Calculations with GFN1-xTB in tblite, one candidate at a time, are used to find which of 9 crystals of space group P3m1 has a density of 3.139 g/cm³, allowing 0.070 g/cm³. The mean atomic mass of all candidates is already available and is shown below.

```
candidate    mean atomic mass (u)
Al6As5P                     47.29
Ga6As5P                     68.66
SiGe11                      68.92
Al2GaIn3As6                 76.47
NbMo3Se4S4                  68.74
Ge3Sn                       84.15
In6As5P                     91.21
Si2Ge                       42.93
AlB3As2N6                   24.44
```

Among crystals of space group P3m1, the mean atomic mass and the density tend to rise together in earlier results, so a higher mean atomic mass points to a higher density. This helps decide where to look.

The first candidate is In6As5P, and its density comes out at 5.446 g/cm³.

Since the value is above the target, the search moves to a crystal with a lower mean atomic mass, namely Si2Ge (42.93 u), which gives 3.138 g/cm³.

The result sits close enough to the target to settle the matter, and the search ends with this crystal after two runs.